Goal: among 13 crystals that contain silicon, find one with a formation energy of -2.65 eV/atom (tolerance 0.10 eV/atom). Each candidate is calculated separately in ABINIT 10.8.3 at the PBE level.

Each candidate already has a calculated volume per atom. These are:

```
candidate         volume per atom (Å³)
Si5GeSn2 (P3m1)                  24.47
CdSiN2 (P-6m2)                   13.09
ZrSiC2 (P6_3mc)                  13.47
SiSn (NiAs type)                 23.03
Zr2SiGeO8 (Cmm2)                 10.88
SiGeSn2O8 (Cmmm)                 10.68
SiO2 (rutile)                     8.02
Si3Ge3N8 (R3)                    10.67
Si5C (P3m1)                      16.98
Mg2TiSiO6 (R3)                    9.74
Sc2SiGeO7 (Cm)                   12.26
Si3N4 (Fd-3m)                     8.44
Si5Sn2C (Cmm2)                   20.80
```

Among crystals that contain silicon, a larger volume per atom mostly goes with a higher formation energy, according to earlier results. The choice follows this.

For Si5GeSn2, taken first, the formation energy is 0.14 eV/atom. To bring the value down, ZrSiC2 is chosen (volume per atom 13.47 Å³, smaller). Result: -0.03 eV/atom. Since the value is too high, a crystal with a smaller volume per atom is chosen next. This is SiO2, with 8.02 Å³, and it gives -2.59 eV/atom. This crystal fits the target, and the search ends after three runs.